### Searching films with (010) faces for a crystal with a given electron affinity

We search 8 films with (010) faces for one with an electron affinity of 6.426 eV, within 0.090 eV, and calculate the electron affinity with PBEsol in Quantum ESPRESSO for one candidate at a time. For each candidate, the band gap is already known from earlier calculations:

| candidate | crystal structure | film | band gap (eV) |
|---|---|---|---|
| Ta2O5(010) | Pmmn | 6.5 Å | 1.9 |
| Cs2BrClO6(010) | Cm | 6.4 Å | 4.4 |
| Si2Ge2F(010) | – | 13 Å, H-capped, F at the surface | 0.2 |
| CdHg2Te3(010) | Imm2 | 20.7 Å | 0.3 |
| AlGa2N3(010) | Imm2 | 18.9 Å | 2.2 |
| SnSiO4(010) | P2_1/c | 9.1 Å | 2.0 |
| GaIn2As3(010) | Imm2 | 12.6 Å | 0.5 |
| ZnCd3Se4(010) | Cm | 4.2 Å | 2.2 |

For films with (010) faces, earlier results show that the electron affinity mostly falls as the band gap rises, with a larger band gap giving a smaller electron affinity. This steers the search. The search begins with Ta2O5(010). Its electron affinity is 3.731 eV. We are below the target and move to a smaller band gap: Si2Ge2F(010), at 0.2 eV, yields 6.461 eV. The result identifies this crystal as the one sought, which completes the search.